The question here is which of 8 crystals that contain arsenic has a band gap of 0.320 eV, to within 0.020 eV. We calculate the band gap for one candidate at a time with PBEsol in CP2K 2026.2.

The following table lists the candidates together with their mean atomic mass, known beforehand.

| candidate | mean atomic mass (u) |
|---|---|
| Ba2VAsN4 (P4mm) | 57.1 |
| In6SbAsP4 (Pm) | 84.1 |
| B4SbAsP2 (Pmm2) | 37.7 |
| Ga3As2P (Cm) | 65.0 |
| Sr2Pd4SbAs2P (P4mm) | 90.3 |
| Sr2AgPtAs2 (P-6m2) | 104.7 |
| Al3GaSb2As2 (Fmm2) | 68.0 |
| BaFe2As2 (I4/mmm) | 79.8 |

In earlier work on crystals that contain arsenic, the band gap has generally been smaller where the mean atomic mass is higher, so we pick candidates with that in mind.

We start with Sr2Pd4SbAs2P, which gives 0.000 eV. The result is too low. Choosing a lower mean atomic mass, we take Ga3As2P, whose mean atomic mass is 65.0 u, and get 0.609 eV. The linear estimate from the last two results is a mean atomic mass of about 77.0 u. The closest remaining candidate is BaFe2As2, at 79.8 u, which gives 0.000 eV. From a straight line through the last two results, the mean atomic mass we want is about 72.0 u. The nearest remaining candidate is Al3GaSb2As2 (68.0 u), giving 0.435 eV. We have stopped the search here. The closest value we found was 0.435 eV, for Al3GaSb2As2, whereas the results to date and the guiding rule put the mean atomic mass of the wanted crystal between 68.0 u and 79.8 u. None of the candidates not yet tried lies within that window.